**Searching among crystals of 5 elements for a given bulk modulus**

Among 10 crystals of 5 elements, we look for one whose bulk modulus is 127 GPa, to within 4 GPa. Each candidate is calculated in turn with MACE-MPA-0, using MACE.

For each candidate, the volume per atom is already known from previous calculations, and the table below gathers them.

\begin{tabular}{lrr}
\hline
candidate & structure & volume per atom (Å³) \\
\hline
NiPdPt2Si2Ge2 & Pm & 15.175 \\
MgZnGa2In2O8 & Pm & 12.147 \\
MgTiZnSnO6 & R3 & 11.343 \\
BaSrHfSnO6 & P4/mmm & 14.380 \\
Rb2KTa2NbO9 & P3m1 & 13.735 \\
Zn2Cu4GeSnSe8 & Amm2 & 23.253 \\
ZnAl2In2CdO8 & Imm2 & 12.045 \\
Al3GaSbAs2P & Cm & 24.038 \\
Al2Ga3InSb4As2 & C2 & 23.151 \\
NiPd6PtSi4Ge4 & Cm & 15.289 \\
\hline
\end{tabular}

The choice is guided by what earlier results show for crystals of 5 elements: a larger volume per atom usually comes with a lower bulk modulus.

Starting with NiPdPt2Si2Ge2, we find a bulk modulus of 152 GPa. Too high. Following the rule of thumb, we choose NiPd6PtSi4Ge4, whose volume per atom of 15.289 Å³ is larger, and find 130 GPa. NiPd6PtSi4Ge4 meets the target with 130 GPa, after two runs.